Search among crystals of space group I4/mmm for a chosen Debye temperature

Question: which of 10 crystals of space group I4/mmm has a Debye temperature of 729 K, within 20 K? Method: PBEsol in VASP 6.6.1, one candidate per run. Earlier calculations provide these values of the mean nearest-neighbour distance:

| candidate | mean nearest-neighbour distance (Å) |
|---|---|
| Ti2MoCN2 | 2.11 |
| TiAl3 | 2.70 |
| Ti2MoN3 | 2.10 |
| K2CaH4 | 2.34 |
| Sr4Sb2O | 2.83 |
| ZrCo2Si2 | 2.35 |
| Ta3Nb2 | 2.83 |
| CaCo2Ge2 | 2.46 |
| Zr3C2N | 2.31 |
| TiTa2N3 | 2.13 |

Among crystals of space group I4/mmm, those with a larger mean nearest-neighbour distance mostly have a lower Debye temperature. The search uses this as a guide.

Starting with ZrCo2Si2 gives 587 K.

The value falls short. Moving to a smaller mean nearest-neighbour distance, the next candidate is TiTa2N3 (2.13 Å). It gives 555 K.

The result for TiTa2N3 moved away from the target, against the rule of thumb. The mean nearest-neighbour distance is not all that counts. Since we are below the target, the next candidate should have a smaller mean nearest-neighbour distance. We choose Ti2MoN3, whose mean nearest-neighbour distance is 2.10 Å, and get 731 K.

The search ends with this crystal, after three runs. Its result is within the tolerance.